### On the biaxial strain in the (0001) plane required for a specified volume per atom in Si4SnC5 (R3m)

The question considered here is which biaxial strain in the (0001) plane brings the volume per atom of Si4SnC5 (R3m) to 12.2 Å³, to within 0.1 Å³. It is answered by calculations in tblite with GFN1-xTB. Runs were possible at 0, +1.5, +3 and +4.5 % only, and the discussion below is confined to these settings.

A first run is made at 0 %, yielding 11.7 Å³. At +1.5 %, the calculation gives 11.9 Å³. This setting was selected because the preceding value was too low and because stretching a crystal usually gives it more volume.

The value moved towards the target but did not reach it. A calculation further along, at +3 %, gives 12.2 Å³. With this result, the target of 12.2 Å³ is met within the tolerance, and the search concludes after three runs.